### Minimum optical phonon frequency of Si (diamond) as a function of strain along [111] under uniaxial stress

Below, the strain along [111] under uniaxial stress is varied for Si (diamond) until its minimum optical phonon frequency lies within 0.8 cm⁻¹ of 496.3 cm⁻¹. The calculations were done in VASP with PBE. Calculations are available only at the following settings: -2, -1, +1 and +2 %.

We start at +2 %, which gives 489.5 cm⁻¹.

With the first run at the edge of the range and its value too low, there is just one direction left. We continue with +1 % and obtain 496.2 cm⁻¹. At +1 % we get 496.2 cm⁻¹, which is close enough to 496.3 cm⁻¹. The search is finished after two runs.